This section reports on a search among 15 crystals that contain copper for one with a maximum zone-centre phonon frequency without LO shift of 287 cm⁻¹, with a tolerance of 8 cm⁻¹. Each candidate is calculated in turn with PET-OMat-S in UPET 0.3.1.

The search can draw on the mean atomic mass, which is known for each candidate and listed below.

| candidate | structure | mean atomic mass (u) |
|---|---|---|
| CuAuCl2 | P3m1 | 82.85 |
| In4NiCu7 | P-3m1 | 80.23 |
| Al3Cu2Ag | C2 | 52.65 |
| Zr2CuAgSi4 | P-4m2 | 58.28 |
| Cu2PbS2 | I4/mmm | 79.68 |
| GaCuSn | I4mm | 83.99 |
| CuPt4Ir | I422 | 172.68 |
| Al6CoCu2 | P-3m1 | 38.66 |
| Na2CuPbBr6 | Fm-3m | 79.61 |
| CuAu2Sn | P3m1 | 144.05 |
| Ni2CuW | Heusler | 91.19 |
| Co2CuAg | P3m1 | 72.32 |
| Al3NiCu2 | Fmm2 | 44.46 |
| Cu2AgRh | P3m1 | 84.47 |
| SrCu2O3 | Cmmm | 43.78 |

The choice among the candidates draws on earlier results for crystals that contain copper, in which those with a higher mean atomic mass mostly have a lower maximum zone-centre phonon frequency without LO shift. The search started from Al3Cu2Ag, for which the calculated maximum zone-centre phonon frequency without LO shift is 339 cm⁻¹. The result lies above the target. Accordingly, Co2CuAg was selected, whose mean atomic mass of 72.32 u is higher. Its calculation yielded 285 cm⁻¹. The result matches the target of 287 cm⁻¹, so this is the crystal that was looked for.